For 13 crystals that contain cobalt, the mean nearest-neighbour distance is calculated with SCAN in VASP, candidate by candidate, until one reaches 2.4873 Å within 0.0080 Å.

Already known for every candidate is the mean atomic mass, listed here:

```
candidate    structure  mean atomic mass (u)
CoW          CsCl type                121.39
Hf2CoNi2Si4       Imm2                 71.74
NbAl5Co4        P4/mmm                 46.35
MnCoNi6           R-3m                 58.25
CaMgCo4S8        F-43m                 39.76
Co2Ir           I4/mmm                103.36
Co3Ir            P-6m2                 92.25
YCo2Ge2         I4/mmm                 70.41
TiTaNbCo9         P4mm                 71.01
MgCo2S4         spinel                 38.63
Al8Co3Ru5         Pmmm                 56.13
TaCo6W           P-6m2                 89.80
Co2Ge         P6_3/mmc                 63.50
```

In crystals that contain cobalt, the mean nearest-neighbour distance is mostly larger when the mean atomic mass is higher, as earlier results show. The search uses this trend to pick candidates. The search starts with Co3Ir, which gives 2.4742 Å. The result is too low, so the next candidate has a higher mean atomic mass: Co2Ir, with 103.36 u. It gives 2.4869 Å. The target is met by Co2Ir, at 2.4869 Å, after two runs.